## Searching point defects in crystals that contain nitrogen for a wanted maximum gap near the Fermi level

Which of 10 point defects in crystals that contain nitrogen has a maximum gap near the Fermi level of 1.325 eV, within 0.070 eV? We calculate the maximum gap near the Fermi level for one candidate at a time with PBEsol in GPAW 26.7.0.

Earlier calculations provide the change in volume per atom of every candidate. We collect them in the following table.

| candidate | crystal structure | defect | change in volume (%) |
|---|---|---|---|
| SiGe5N8 | F-43m | 3.12% C | 0.527 |
| Si3N4 | P31c | Sb-doped, cell of 28 atoms | 4.538 |
| MoN2 | P6_3/mmc | V-doped, cell of 24 atoms | -1.239 |
| Al5InN6 | Cm | Pb-doped, cell of 24 atoms | 5.223 |
| Ge2N2O | Cmc2_1 | F-doped, cell of 30 atoms | 2.994 |
| KTiCuN2 | P-4m2 | 25% Sr | -1.716 |
| AlN | rock salt | 12.5% C | 2.004 |
| TiGeN2O | Cm | 8.33% C | 1.789 |
| Al2B3N5 | R3m | Si-doped, cell of 40 atoms | 1.876 |
| CuCSN | P6_3mc | Se-doped, cell of 32 atoms | 1.796 |

Within point defects in crystals that contain nitrogen, earlier results show the changes in volume per atom and maximum gaps near the Fermi level mostly rising together, with a larger change in volume per atom usually meaning a larger maximum gap near the Fermi level. This is what guides our choice. Our first choice is V-doped MoN2. Its maximum gap near the Fermi level is 0.837 eV. Too low, so we move to a larger change in volume per atom and try SiGe5N8 with 3.12% C (0.527 %). Its result is 1.366 eV. With this result inside the tolerance, the search has found its crystal after two runs.